### Share of Si replaced by Ge needed to reach a target mean nearest-neighbour distance for Si (diamond)

Using GPAW with PBE, we look for the share of Si replaced by Ge at which the mean nearest-neighbour distance of Si (diamond) comes to 2.4949 Å, to within 0.0060 Å. At settings other than 0, 12.5, 50, 75 and 100 %, no runs can be done.

Starting at 0 % yields 2.3709 Å. Too low: that was the outcome of the first run, made at the end of the available range. With the search now confined to one side, 12.5 % is tried next and gives 2.3803 Å. Since the last step fell short, the next run goes further, to 75 %, and gives 2.4521 Å. Moving further in the same direction, a run at 100 % yields 2.4976 Å. The target of 2.4949 Å is met within the tolerance, and the search is complete after four runs. For exactly 2.4949 Å, interpolation gives about 98.5 %.

Each run named in the text is listed here, earliest first.

```
share replaced (%)  mean nearest-neighbour distance (Å)
0                                                2.3709
12.5                                             2.3803
75                                               2.4521
100                                              2.4976
```